**Using the share of Sb replaced by As to reach a target volume per atom for GaSb (zinc blende)**

Suppose we need the volume per atom of GaSb (zinc blende) to be 28.4 Å³, to within 0.3 Å³. At which share of Sb replaced by As does that happen? Calculations with PET-OMat-S in UPET 0.3.1 can tell us. Keep in mind that runs can only be done at the following settings: 0, 25, 50, 75 and 100 %.

As a first run, we take 100 %. This gives 23.8 Å³.

The first run already used a setting at the end of the range, and its value came out too low. That leaves only the settings on one side of it, so the next run uses 75 %. It gives 25.3 Å³.

Next, we draw a straight line through the last two points. It meets the target near 23 %, so we run at 25 %, the closest setting, and get 28.4 Å³.

That is within the tolerance of the target, so the search is finished.